# Tuning the lattice parameter a of Li2TiGeO5 (P4/nmm) by pressure

At what pressure does Li2TiGeO5 (P4/nmm) have a lattice parameter a of 6.60 Å, within 0.01 Å? PET-OMat-S runs in UPET are used to find out. Runs are possible only at 0, 5, 10 and 15 GPa.

Starting at 15 GPa yields 6.57 Å. Because pressure usually shortens the lattice parameters, a value that is too low calls for a move toward 5 GPa. There the result is 6.63 Å. The last two results, joined by a straight line, point to about 10.0 GPa. At 10 GPa, the closest setting, the value is 6.60 Å. That is within the tolerance of the target, so the search ends.